# Selecting from crystals that contain selenium by minimum direct gap

Target: a minimum direct gap of 1.62 eV, within 0.10 eV. Candidates: 13 crystals that contain selenium. Method: HSE03 in VASP, one candidate per run. Structural relaxation was done separately, with PBEsol. The table lists the mean atomic mass of each candidate, which is already known.

```
candidate,mean atomic mass (u)
OsSe2 (Pnnm),116.06
ZnSe (wurtzite),72.18
Cu2ZnSnSe4 (I-42m),78.38
MgCdSe2 (P-6m2),73.66
Mg2CrSeO8 (Amm2),25.63
ZnPbSeS (P3m1),95.90
As2Se5 (Fdd2),77.81
MgSnPbSe3 (P3m1),97.85
Zn2TeSe (R3m),84.33
Cd2HgSeS2 (P3m1),94.75
Pb7Se3S4 (R-3m),129.68
PtSe (P4_2/m),137.03
Mg2SeS (P-4m2),39.91
```

Earlier results for crystals that contain selenium show that a higher mean atomic mass mostly goes with a smaller minimum direct gap. This guides the choice. The search begins with MgCdSe2, which gives 1.40 eV. Since this is too low, a crystal with a lower mean atomic mass is taken next: Mg2SeS, with a mean atomic mass of 39.91 u, which gives 3.63 eV. A straight line through the last two results puts the target at a mean atomic mass of about 70.33 u. Of the remaining candidates, ZnSe comes nearest, at 72.18 u. It gives 2.36 eV. The search ended without a match. The results so far and the search rule place the wanted mean atomic mass between 72.18 u and 73.66 u. No untried candidate falls in that range. The closest result was that of MgCdSe2, at 1.40 eV.